**Searching crystals of space group I-4 for a target elastic constant C11**

Using MACE-MPA-0+D3(BJ) in MACE, we look through 10 crystals of space group I-4 one by one for an elastic constant C11 of 88.8 GPa, within 10.0 GPa. The table below lists the formation energy for each candidate, taken from earlier calculations.

```
candidate	formation energy (eV/atom)
Mg2SiGeN4	-1.04
Ca2SiGeN4	-1.14
Al2CuAgSe4	-0.58
Al4InSb4P	-0.14
HfGe2SnO8	-2.33
SnSiO4	-2.23
Ba2SiGeN4	-0.93
KLaAu4O8	-1.13
CaCu2GeTe4	-0.27
Sr2SiGeN4	-1.05
```

For crystals of space group I-4, previous results suggest that the elastic constant C11 is usually lower when the formation energy is higher. This steers the search.

We start with Ba2SiGeN4, which gives 237.9 GPa. Too high, then, so we look for a higher formation energy and pick Al4InSb4P (-0.14 eV/atom). The result is 87.9 GPa. This is the crystal in question, found after two runs.